# Finding the biaxial strain in the (11-20) plane at which MgGaAu (P-62m) reaches a wanted volume per atom

Using VASP 6.6.1 with r2SCAN, we search for the biaxial strain in the (11-20) plane at which the volume per atom of MgGaAu (P-62m) equals 18.087 Å³, allowing 0.040 Å³. Runs can be performed at -2, -1, 0, +1 and +2 %, but not at any intermediate setting.

The first calculation, at -2 %, yields 17.268 Å³. So far the value is too low. We know that stretching a crystal usually gives it more volume, so the search continues with -1 % and obtains 17.446 Å³. By a linear estimate the target lies near +2.6 %. The nearest setting we can use is +2 %, which gives 18.081 Å³. The target is met at +2 %, with 18.081 Å³, after three runs.